The biaxial strain in the (0001) plane required for the mean nearest-neighbour distance of TaSiC2 (P3m1) to reach 1.965 Å, within a tolerance of 0.001 Å, is located by a series of r2SCAN runs in VASP. The accessible settings were limited to -1.6, -0.8, 0, +0.8 and +1.6 %, and no intermediate values were considered.

An initial run at 0 % yields 1.961 Å.

The value obtained so far was too low. Since stretching a crystal usually moves its atoms apart, the search was moved to +0.8 %, where 1.966 Å was obtained.

With this value, the target of 1.965 Å is reached within the tolerance after two runs, and the search was stopped.